# Selecting from crystals that contain oxygen by effective electron mass

Which of 11 crystals that contain oxygen has an effective electron mass of 0.49 mₑ, within 0.01 mₑ? The search answers this by calculating one candidate at a time with RPBE+D3 in GPAW. The crystal structures had been relaxed with PBEsol before these calculations. The band gap of each candidate is known from earlier calculations. The table lists these values.

| candidate | structure | band gap (eV) |
|---|---|---|
| Mg3CdO4 | Amm2 | 1.9 |
| IClO | R-3 | 1.1 |
| SnO2 | P3_221 | 1.9 |
| MgO | rock salt | 4.8 |
| Mg2SiGeO6 | Cc | 3.6 |
| Ca2MgP2H4O10 | P-1 | 5.9 |
| Si3GeO8 | C2/m | 4.0 |
| MgZn2CdO4 | Amm2 | 0.9 |
| SiO2 | P3_221 | 6.1 |
| Zn3CdO4 | Amm2 | 0.5 |
| Si2GeSnO8 | Cmm2 | 2.5 |

The choice of candidates is guided by earlier results. For crystals that contain oxygen, those with a larger band gap mostly have a larger effective electron mass.

1. Mg3CdO4 is calculated first. It gives 0.33 mₑ.
2. This result is too low. A crystal with a larger band gap is therefore next. This is Si3GeO8, with a band gap of 4.0 eV. It gives 0.44 mₑ.
3. The straight line through the last two results points to a band gap of about 5.0 eV. The next candidate is MgO, at 4.8 eV. Its value is 0.35 mₑ.
4. The result for MgO moved away from the target, against the rule of thumb. So the band gap is not all that counts. The search goes on. Since the value lies below the target, we turn to SiO2, whose band gap is larger at 6.1 eV. It gives 0.51 mₑ.
5. By a straight line through the last two points, the target lies near a band gap of 5.9 eV. Of the candidates left, Ca2MgP2H4O10 is closest, with 5.9 eV. It yields 0.49 mₑ.

At 0.49 mₑ, Ca2MgP2H4O10 is within the tolerance. The search stops here.